We look for the pressure at which the lattice parameter c of CoCu2SnSe4 (Fmm2) reaches 10.927 Å within 0.020 Å, and answer this with PBEsol calculations in VASP 6.6.1. Calculations are possible at 0, 1.5, 3 and 4.5 GPa and at no intermediate or further settings.

The search begins at 0 GPa, where the result is 11.058 Å.
The current result is too high. It is known that pressure usually shortens the lattice parameters. The search accordingly steps to 3 GPa, where the value becomes 10.879 Å.
The last two runs, joined by a straight line, point to about 2.2 GPa. At 1.5 GPa, the nearest available setting, the result is 10.965 Å.
Since 1.5 GPa and 3 GPa are adjacent settings whose results lie on either side of 10.927 Å, and neither lies within the tolerance, the search stops here. It reports 1.5 GPa as the closest, with 10.965 Å, and estimates from a straight line that the target corresponds to about 2.2 GPa.